The question here is which of 10 crystals of space group F-43m that contain molybdenum has a minimum optical phonon frequency of 173.10 cm⁻¹, within 2.00 cm⁻¹. The minimum optical phonon frequency is calculated with EAM in LAMMPS 22 Jul 2025, one candidate at a time. Earlier calculations give the volume per atom for every candidate, as shown in the following table.

| candidate | volume per atom (Å³) |
|---|---|
| TiPt4Mo | 16.1 |
| TiNiWMo | 15.3 |
| TaAlWMo | 16.9 |
| AlNiWMo | 15.5 |
| TaNiWMo | 15.3 |
| CoNi2Mo | 12.5 |
| TiTaAlMo | 17.5 |
| TiCoPtMo | 15.0 |
| AlCu2Mo | 14.2 |
| AlCuWMo | 15.7 |

We rely on a trend seen in earlier results for crystals of space group F-43m that contain molybdenum. Those with a larger volume per atom mostly have a lower minimum optical phonon frequency.

First we calculate TaAlWMo, which gives 148.62 cm⁻¹. Too low. Moving to a smaller volume per atom, the search takes TiPt4Mo, at 16.1 Å³, which returns 31.88 cm⁻¹. The rule of thumb fails for TiPt4Mo, whose result lies further from the target. So the volume per atom is not the only thing that counts. We continue the search. Since the value falls short of the target, CoNi2Mo was taken next because of its smaller volume per atom of 12.5 Å³. The result is 198.72 cm⁻¹. The result lies above the target, so the search moves to a larger volume per atom. TiCoPtMo, at 15.0 Å³, gives 150.82 cm⁻¹. A straight line through the last two results puts the target at a volume per atom of about 13.8 Å³. Of the remaining candidates, AlCu2Mo comes nearest (14.2 Å³), and it gives 173.06 cm⁻¹. That matches the target of 173.10 cm⁻¹, so this crystal is the one sought.